Biaxial strain in the (001) plane required for a target density in SiC (zinc blende)

This memo describes a search for the biaxial strain in the (001) plane at which SiC (zinc blende) has a density of 3.262 g/cm³, within 0.008 g/cm³. Each run is a calculation with MEAM in LAMMPS. Runs are possible at -3.6, -2.4, -1.2 and 0 % and at no other setting.

A first run at 0 % gives 3.215 g/cm³. The value so far is too low. Since stretching a crystal usually lowers its density, the next run moves to -1.2 %, which gives 3.264 g/cm³. That is within the accepted range of the target, so the search finishes here.